Calculations with PBEsol in the unnamed plane-wave code are used to find which of 17 crystals that contain barium has a maximum zone-centre phonon frequency without LO shift of 523.1 cm⁻¹, within 20.0 cm⁻¹. They are made for one candidate at a time. For every candidate the mean atomic mass is already known, and the table below lists it.

```
candidate            mean atomic mass (u)
Ba2ZnAsN (P2_1/m)                   85.79
BaSe3 (P-42_1m)                     93.56
Ba3P2O8 (R-3m)                      46.30
Ba2CaTi3O9 (P-3m1)                  40.16
BaPd4O8 (R-3m)                      53.15
BaTi2PbO6 (Pmm2)                    53.63
BaCaZr2O6 (I-42m)                   45.59
Ba3In2O5F2 (I4/mmm)                 63.30
BaSrTa2O6 (P4/mmm)                  68.28
Ba2SnPbO6 (P4/mmm)                  69.66
BaPb3O4 (I4mm)                     102.87
Ba3Ti2SnO9 (Cmmm)                   51.36
Ba2PbO4 (I4/mmm)                    77.98
BaSrHf2O6 (R3m)                     67.79
BaRu2As2 (I4/mmm)                   97.86
BaZrS3 (P6_3/mmc)                   64.95
BaO (P6_3/mmc)                      76.66
```

Among crystals that contain barium, a higher mean atomic mass has mostly gone together with a lower maximum zone-centre phonon frequency without LO shift in earlier results, and the search makes use of this.

First we calculate BaSrTa2O6, which gives 667.0 cm⁻¹. To bring the value down, we move to a higher mean atomic mass and take Ba2PbO4, at 77.98 u. The calculation gives 557.2 cm⁻¹. The result lies above the target. We therefore turn to a crystal with a higher mean atomic mass, namely Ba2ZnAsN (85.79 u), and obtain 541.3 cm⁻¹. With this, the crystal that matches the target of 523.1 cm⁻¹ has been found.